The question was at which shear strain between [0001] and [1-100] the band gap of GaN (wurtzite) reaches 3.16 eV, within 0.01 eV. We answered it with HSE06 calculations in VASP 6.6.1. Before these calculations, all structures had already been relaxed with r2SCAN. The possible settings were 0, +1.5, +3 and +4.5 %, and runs were restricted to these.

We started at 0 %, which gave 3.19 eV. After the first run at the end of the range gave too high a value, the only settings left were on one side of it. We ran +3 % next. The result was 3.12 eV. A linear estimate from the last two runs gave about +1.3 %. At +1.5 %, the nearest available setting, the result was 3.16 eV. This was close enough to 3.16 eV, which ended the search after three runs.